# Candidates from films that contain tantalum with a target density of states near the Fermi level

One candidate at a time, the density of states near the Fermi level of 15 films that contain tantalum is calculated with PBEsol in the unnamed plane-wave code until one comes to 0.46 states/eV per atom, within 0.03 states/eV per atom.

Previously calculated mean nearest-neighbour distance for each candidate:

| candidate | crystal structure | film | mean nearest-neighbour distance (Å) |
|---|---|---|---|
| TaW3Mo(010) | Fmm2 | 6.7 Å | 2.6921 |
| Ta10B2C3S5(11-20) | – | 8 Å, B at the surface | 2.2388 |
| Ta6Nb(10-10) | R-3 | 10.6 Å | 2.7475 |
| Ti2TaBi(110) | P4/mmm | 7.4 Å | 2.7685 |
| ScTaC2(11-20) | R-3m | 4.8 Å | 2.1536 |
| Ta8Au(001) | I4/mmm | 5.1 Å | 2.7048 |
| Ta2VC3(010) | Immm | 6.5 Å | 2.0947 |
| TaW(100) | Cmmm | 8.0 Å | 2.6676 |
| Ta3Nb2W5(100) | – | 8 Å, Nb at the surface | 2.6703 |
| TaW2Si6(100) | C2/m | 7.9 Å | 2.5491 |
| Ta6Al7(10-11) | R-3m | 8.7 Å | 2.6361 |
| Ta2C(10-10) | CdI2 type | 13.4 Å | 2.1494 |
| TaMoCN(11-20) | P-6m2 | 7.2 Å | 2.0549 |
| TiTa4Mo5(110) | P4/mmm | 9.0 Å | 2.6858 |
| TaCrN2(010) | Cm | 6.2 Å | 1.9323 |

For films that contain tantalum, previous results link a larger mean nearest-neighbour distance to a higher density of states near the Fermi level in most cases, which informs the next choice. Run 1 is Ta10B2C3S5(11-20). Its density of states near the Fermi level is 0.55 states/eV per atom. This is too high, so the next candidate has a smaller mean nearest-neighbour distance: ScTaC2(11-20), with 2.1536 Å. It gives 0.48 states/eV per atom. It matches the target of 0.46 states/eV per atom. Search complete after two runs.